The minimum direct gap of Ge (P6_3/mmc) is to be brought to 0.59 eV, within 0.05 eV, by adjusting the thickness of a hydrogen-capped film with (10-10) faces. Each setting is calculated with PBE using CP2K. The structures used had previously been relaxed with PBEsol. Calculations are available only at the following settings: 3.5, 6.9, 10.4 and 13.8 Å.

The first setting tried is 3.5 Å, and the value there is 1.48 eV. The first run was made at a setting at one end of the range, and its value was too high, so only settings on one side remain. The next run therefore uses 10.4 Å, which gives 0.73 eV.

The change was in the right direction but too small. Going on to 13.8 Å gives 0.58 eV. This value is acceptable, being within the tolerance, and the search concludes with three runs in all.